### Setting the minimum direct gap of Sr2ZrSnO6 (I4/m) by adjusting the biaxial strain in the (001) plane

Problem: find the biaxial strain in the (001) plane for which the minimum direct gap of Sr2ZrSnO6 (I4/m) is 4.05 eV, within 0.01 eV. Method: calculations with PBEsol, carried out in CP2K. Before these calculations, the structures had been relaxed with r2SCAN. We are restricted to runs at -0.75, 0, +0.75 and +1.5 %.

Starting at 0 %, we obtain 4.12 eV. The value is above the target. With only one run, the direction is not yet known, so we try -0.75 % as well and obtain 4.19 eV.

The linear estimate from the last two runs is about +0.75 %. The closest setting we can use is +0.75 %, and there the result is 4.05 eV. This is within the tolerance of the target, so the search ends here.